Which biaxial strain in the (010) plane brings the minimum direct gap of Ga2AsP (Cm) to 1.103 eV, within 0.030 eV? The answer is sought with HLE17 in VASP. All structures were taken after a relaxation with r2SCAN. Calculations are available only at the following settings: 0, +1, +2 and +3 %.

At 0 %, the result is 1.286 eV. Starting at an extreme setting gave a value above the target. The remaining candidates therefore all lie on one side, and +2 % is tried next. The result is 0.881 eV. From the last two runs, a linear estimate gives about +0.9 %. The closest available setting, +1 %, yields 1.086 eV. This lies within the tolerance of the target, so the search ends after three runs.